At which share of In replaced by Al does the mean nearest-neighbour distance of InAs (zinc blende) reach 2.5328 Å, within 0.0100 Å? Calculations with CHGNet 0.3.0 in the chgnet package answer this. Runs can only be done at 0, 25, 50, 75 and 100 %. Nothing in between is available.

A first run at 75 % gives a value of 2.5067 Å. The first value lies below the target. Which way to move is not yet known, so a second run follows at 25 %, with 2.5636 Å. Joining the last two results by a straight line gives about 52 % for the target. At 50 %, the nearest setting, the result is 2.5339 Å. That is close enough to the target of 2.5328 Å, so the search stops here after three runs.